**Reaching a wanted phonon-limited resistivity at 300 K in Cd (hcp): a scan of the strain along [0001] under uniaxial stress**

Using PBEsol in the unnamed code, we search for the strain along [0001] under uniaxial stress that gives Cd (hcp) a phonon-limited resistivity at 300 K of 10.63 μΩ cm, within 0.30 μΩ cm. At settings other than -0.8, 0, +0.8 and +1.6 %, no runs could be done.

The first run, at 0 %, gives 10.06 μΩ cm.

This lies below the target. To find out which way to go, a second run is made at +0.8 %, and it gives 11.38 μΩ cm.

Both 0 % and +0.8 % miss the target of 10.63 μΩ cm, one from above and one from below, and no setting lies between them. The closer one is 0 %, which gave 10.06 μΩ cm. Drawing a straight line between the two results gives about +0.35 % for the target.